# Finding the pressure that gives Zn4TeSe2S (Pmm2) a target lattice parameter c

The task is to find the pressure at which Zn4TeSe2S (Pmm2) has a lattice parameter c of 5.634 Å, to within 0.006 Å. The lattice parameter c is calculated with PBEsol in VASP 6.6.1. The available settings are 0, 1, 2 and 4 GPa, and no other values can be run.

We start at 0 GPa. The result is 5.646 Å.

It is known that pressure usually shortens the lattice parameters. Since the value so far is too high, this points the search toward 1 GPa, and that setting gives 5.616 Å.

The search ends without a match. The results for 0 GPa and 1 GPa, which sit next to each other among the available settings, lie on either side of 5.634 Å, and neither is within the tolerance. The best of them is 0 GPa with 5.646 Å. A straight line between them meets the target near 0.4 GPa.